# Setting the mean nearest-neighbour distance of NbMoN2 (P-6m2) through the strain along [0001] under uniaxial stress

The task is set for NbMoN2 (P-6m2). At which strain along [0001] under uniaxial stress does its mean nearest-neighbour distance come to 2.188 Å, within 0.001 Å? Calculations with PBE in Quantum ESPRESSO are used to answer this. Only the settings -1.6, -0.8, 0, +0.8 and +1.6 % are available for runs.

The first run is made at 0 %. It gives 2.184 Å.

+0.8 % is chosen next. The reason is that the current value is too low and stretching a crystal usually moves its atoms apart. The run at +0.8 % gives 2.188 Å.

The result is close enough to 2.188 Å, and the search is complete.